The search is for a crystal among 13 crystals of space group Amm2 whose density of states near the Fermi level is 0.72 states/eV per atom within 0.05 states/eV per atom. Calculations with revPBE in SIESTA are done for one candidate at a time. Geometries were taken from a previous relaxation with PBEsol. The following table lists the mean atomic mass of the candidates, which is known beforehand.

```
candidate	mean atomic mass (u)
PdRuSi	78.5
MnWSi2	73.7
Hf3TiN2	101.9
PdIrSi	108.9
Mn2Fe5Ni	56.0
In2W2BC	103.4
Mn3Co4Ni	57.4
Fe3Co4Ni	57.7
PdPt5Ge3	144.4
Ga2W2BC	88.3
MnWC2	65.7
Al2W2BC	74.1
CoPdSi	64.5
```

Earlier results for crystals of space group Amm2 indicate that those with a higher mean atomic mass mostly have a lower density of states near the Fermi level, and the choice was guided by this.

The first candidate is MnWSi2, for which a density of states near the Fermi level of 0.66 states/eV per atom is obtained. To bring the result up, MnWC2 was tried, having a lower mean atomic mass of 65.7 u. It gives 0.44 states/eV per atom. Against expectation from mean atomic mass, the result for MnWC2 is further off. Thus mean atomic mass is not all that counts, and the search proceeds. To bring the result up, Mn2Fe5Ni was tried, having a lower mean atomic mass of 56.0 u. It gives 1.46 states/eV per atom. A linear estimate from the last two results places the target near a mean atomic mass of 63.0 u. The closest remaining candidate is CoPdSi, at 64.5 u, which gives 0.72 states/eV per atom. This crystal meets the tolerance and is the one that was looked for.